For LaTaN2O (Fmmm), we search for the strain along [010] under uniaxial stress that gives a density of 9.238 g/cm³ within 0.010 g/cm³, using r2SCAN in VASP. For this question, the data set offers runs at -2, -1, 0, +1 and +2 % and nowhere else.

We start at 0 % and obtain 9.189 g/cm³.
The value so far is too low. Since stretching a crystal usually lowers its density, the search moves to -2 %, which gives 9.288 g/cm³.
A linear estimate from the last two runs puts the target near -1.0 %. We run at -1 %, the closest setting available, and obtain 9.239 g/cm³.
This value falls within the tolerance of the target, so the search ends here after three runs.